The question is at which pressure the lattice parameter c of Ga4Te3S3 (Immm) reaches 20.05 Å. A tolerance of 0.03 Å is allowed. Calculations with LDA in SIESTA answer it. The search is limited to the settings 0, 1, 2 and 4 GPa.

First run: at 0 GPa, the value is 20.27 Å. The value so far is too high. We know that pressure usually shortens the lattice parameters. The next setting is therefore 2 GPa. It gives 20.10 Å. This moved toward the target but did not reach it. The next setting is 4 GPa, beyond the last. It yields 19.97 Å. The target 20.05 Å lies between the results for 2 GPa and 4 GPa. No setting exists between these two. Neither result is within the tolerance. The best available is 2 GPa, giving 20.10 Å. A line through both results meets the target at roughly 2.8 GPa.